Using PBE in VASP 6.6.1, we calculate the ionisation energy of 10 films with (110) faces one by one until one reaches 4.045 eV, within 0.200 eV. All structures were first relaxed with PBEsol. Only then were the listed properties calculated, with a different method.

Values of the band gap for all candidates, known from earlier calculations, are given here.

| candidate | crystal structure | film | band gap (eV) |
|---|---|---|---|
| ZnF2(110) | rutile | 13.3 Å | 3.06 |
| Rb2Se3(110) | Cmc2_1 | 18.7 Å | 0.85 |
| BaS(110) | – | 11 Å, Ba at the surface | 1.61 |
| CdS(110) | zinc blende | 10.3 Å | 1.64 |
| Mg3Zn2O5(110) | I4/mmm | 6.4 Å | 2.17 |
| Mg2As2O7(110) | C2/m | 5.1 Å | 3.41 |
| Al3Sb2P(110) | Cmc2_1 | 12.5 Å | 1.24 |
| SiGeO4(110) | I4_1md | 6.5 Å | 3.06 |
| Mg2P2O7(110) | C2/m | 10.0 Å | 4.95 |
| NaLiCl2(110) | P4/mmm | 8.1 Å | 5.34 |

To choose among the candidates, we use what earlier results for films with (110) faces show: a larger band gap mostly comes with a higher ionisation energy.

We begin with Mg2P2O7(110). Its ionisation energy comes out as 7.366 eV. That is too high, so the next candidate has a smaller band gap: Mg3Zn2O5(110), with 2.17 eV. It gives 4.902 eV. A linear estimate through the last two results gives a band gap of about 1.20 eV. Next is Al3Sb2P(110), with 1.24 eV, the closest among the remaining candidates. The result is 5.135 eV. The rule of thumb fails for Al3Sb2P(110), whose result lies further from the target. Something besides the band gap plays a part, and the search continues. Since the result lies above the target, we turn to a crystal with a smaller band gap. This is Rb2Se3(110), at 0.85 eV, and it gives 3.923 eV. With this result the search is complete, and this is the crystal that was looked for.